### Which of the crystals of space group I4/mmm has the wanted maximum zone-centre phonon frequency without LO shift

Among 12 crystals of space group I4/mmm, one with a maximum zone-centre phonon frequency without LO shift of 249 cm⁻¹, within 20 cm⁻¹, is wanted. Calculations with PET-OMAD-S in UPET 0.3.1 treat one candidate at a time. The table below lists the mean atomic masses of the candidates, which are already known.

| candidate | mean atomic mass (u) |
|---|---|
| Sc3Al2N5 | 25.9 |
| V2Se5 | 71.0 |
| YSc2BN4 | 30.7 |
| BePd2 | 74.0 |
| W3As4 | 121.6 |
| CaPd2Ge2 | 79.6 |
| WSi2 | 80.0 |
| Ta4NbC5 | 87.7 |
| HfTi2C3 | 51.7 |
| LiAu2P2 | 92.6 |
| Li3ICl2 | 36.4 |
| K5Ca2Bi3 | 90.3 |

Among crystals of space group I4/mmm, a higher mean atomic mass has in earlier results mostly gone together with a lower maximum zone-centre phonon frequency without LO shift. The search draws on this tendency.

The first candidate is YSc2BN4. Its maximum zone-centre phonon frequency without LO shift comes out as 877 cm⁻¹.

This is too high, so a crystal with a higher mean atomic mass comes next. It is W3As4, with a mean atomic mass of 121.6 u, and it gives 257 cm⁻¹.

The result falls within the tolerance around the target. This crystal is therefore the one looked for, found after two runs.